Search among crystals that contain aluminium for a given band gap

Goal: find which of 11 crystals that contain aluminium has a band gap of 1.703 eV, within 0.100 eV. The band gap is calculated for one candidate at a time with PW91 in GPAW. From earlier calculations, formation energy for each candidate is as follows.

```
candidate	structure	formation energy (eV/atom)
AlGaS3	Cm	-0.8266
AlGa2P3	P3m1	-0.5077
VAl3	I4/mmm	-0.2903
Y2ScAlO6	P4/mmm	-3.1743
InAlN2	P4/mmm	-0.1865
Al2SbP	Pmn2_1	-0.4010
AlNi2W	Heusler	-0.1643
Y2AlGaO6	R-3	-3.0141
AlGaCu2O4	P-3m1	-1.7069
ScAlCu2O4	P-3m1	-2.1930
YAlO3	P3m1	-3.0653
```

The choice follows earlier results for crystals that contain aluminium: those with a higher formation energy mostly have a smaller band gap.

1. A first calculation for AlNi2W gives 0.000 eV.
2. Since the value is too low, AlGaCu2O4 is tried next for its lower formation energy of -1.7069 eV/atom. It gives 1.154 eV.
3. Following a straight line through the last two results, a formation energy of about -2.4408 eV/atom should fit. ScAlCu2O4, with -2.1930 eV/atom, is the nearest remaining and gives 1.796 eV.

Found after three runs: this crystal is within the tolerance of the target value.